Goal: find the biaxial strain in the (110) plane at which the maximum zone-centre phonon frequency without LO shift of AlP (zinc blende) is 418.51 cm⁻¹, give or take 2.00 cm⁻¹. The calculations are done with PBE in CP2K. Only a fixed set of settings is available for runs, namely -2.4, -1.2, 0, +1.2 and +2.4 %.

Our first run is at 0 %, with a result of 429.96 cm⁻¹. That is too high, and from one run we cannot tell which way to go, so the second run is at -1.2 %. It gives 441.60 cm⁻¹.

A linear estimate from the last two runs gives about +1.2 %. The nearest setting we can use is +1.2 %, and it gives 424.16 cm⁻¹. A linear estimate based on the last two runs lands at about +2.0 %. The run at the nearest setting, +2.4 %, gives 418.47 cm⁻¹. The target of 418.51 cm⁻¹ is met within the tolerance, and the search ends here.